Among 8 crystals of space group C2, we search for one with a formation energy of -2.573 eV/atom within 0.100 eV/atom, calculating each candidate separately with PBE in SIESTA. The volume per atom of each candidate is known from earlier calculations and is listed in the table below.

```json
[
  {"candidate": "Al2GaIn2P5", "volume per atom (Å³)": 23.238},
  {"candidate": "Sc4SeS2O3", "volume per atom (Å³)": 16.555},
  {"candidate": "Al2GaIn2N5", "volume per atom (Å³)": 12.932},
  {"candidate": "Al2GaIn2As5", "volume per atom (Å³)": 26.201},
  {"candidate": "TaGaAs", "volume per atom (Å³)": 16.718},
  {"candidate": "Al2GaIn2Sb5", "volume per atom (Å³)": 32.840},
  {"candidate": "Li2TaNbO6", "volume per atom (Å³)": 12.462},
  {"candidate": "SiGe2SnS8", "volume per atom (Å³)": 25.593}
]
```

Here we rely on earlier results for crystals of space group C2, in which a larger volume per atom mostly goes together with a higher formation energy. To start, we take Al2GaIn2As5, which gives -0.375 eV/atom. To bring the value down, Li2TaNbO6 is calculated (volume per atom 12.462 Å³, smaller): -2.634 eV/atom. This is the crystal we were looking for, so the search ends.